Biaxial strain in the (0001) plane required for a target Fermi velocity in Cu3Ge (P-6m2)

For Cu3Ge (P-6m2), runs with PBE in VASP 6.6.1 were used to locate the biaxial strain in the (0001) plane that gives a Fermi velocity of 10.109 ×10⁵ m/s ± 0.030 ×10⁵ m/s. The search is restricted to the computed settings, namely -1.5, -0.75, 0, +0.75 and +1.5 %.

At 0 %, the initial calculation yields 9.976 ×10⁵ m/s. Being too low, the result calls for a second run. With no direction known from one run, -0.75 % is chosen, giving 10.115 ×10⁵ m/s. The search therefore ends, having required two runs in total.